To find which of 13 crystals that contain arsenic reaches an effective electron mass of 0.15 mₑ (within 0.01 mₑ), candidates were run one by one with r2SCAN in the unnamed plane-wave code. For each candidate, the minimum direct gap is already known from earlier calculations:

| candidate | minimum direct gap (eV) |
|---|---|
| Sc4AlGaAs6 (P3m1) | 1.2 |
| AlGa5As6 (R3) | 1.1 |
| Al2GaB3As6 (P3m1) | 0.4 |
| CaInAsO (P6_3mc) | 1.3 |
| Al4GaAsP4 (R3m) | 2.3 |
| Al4Sb3As (Amm2) | 0.9 |
| CaInAsSe (R3m) | 0.8 |
| B7Sb2As2P3 (R3m) | 1.5 |
| MgAl4As4Se (R3m) | 2.2 |
| Al4SbAs3 (P-43m) | 1.1 |
| GaB4As5 (Cm) | 1.0 |
| Ba8As4H2O (I4/mmm) | 1.0 |
| Al2In3As5 (Imm2) | 0.9 |

Within crystals that contain arsenic, the minimum direct gap and the effective electron mass have tended to rise together: those with a larger minimum direct gap mostly have a larger effective electron mass. This informs the choice.

Al2In3As5 was calculated first and gives 0.07 mₑ. That is too low, so a crystal with a larger minimum direct gap is next: CaInAsO, with a minimum direct gap of 1.3 eV. It gives 0.17 mₑ. A straight line through the last two results puts the target at a minimum direct gap of about 1.2 eV. Of the remaining candidates, Sc4AlGaAs6 comes nearest (1.2 eV), and it gives 0.15 mₑ. The crystal meets the requirement, so no further candidates are checked. Total: three runs.